# Searching crystals of space group Pm-3m for a crystal with a wanted bulk modulus

Using VASP 6.6.1 with PBEsol, we calculate the bulk modulus of 11 crystals of space group Pm-3m, one at a time, until one reaches 88.32 GPa within 5.00 GPa. We start from the volume per atom of the candidates, as found in earlier calculations.

| candidate | volume per atom (Å³) |
|---|---|
| RbNa3Br4 | 30.67 |
| CaCd3O4 | 13.15 |
| Ca3GeO | 20.45 |
| YPd3B | 15.45 |
| K4I3Br | 41.40 |
| CaSn3S4 | 23.45 |
| Mg3GaC | 16.73 |
| Ba4SO3 | 24.01 |
| RbNa3F4 | 15.93 |
| Ti3CoSi8 | 16.10 |
| BaPb3Te4 | 35.70 |

Since earlier results for crystals of space group Pm-3m mostly pair a larger volume per atom with a lower bulk modulus, we choose candidates accordingly. Starting with RbNa3Br4, we obtain a bulk modulus of 18.82 GPa. The result is below the target. Next is Mg3GaC, with a smaller volume per atom of 16.73 Å³, giving 68.37 GPa. The value is too low, and YPd3B, having a smaller volume per atom of 15.45 Å³, is therefore examined. It gives 161.24 GPa. To bring the value down, the search moves to a larger volume per atom and takes Ti3CoSi8 (16.10 Å³), which gives 107.38 GPa. No crystal matching the target of 88.32 GPa was found. Following the search rule, the results point to a volume per atom between 16.10 Å³ and 16.73 Å³, yet no untried candidate lies in that interval. The closest result was for Ti3CoSi8, at 107.38 GPa.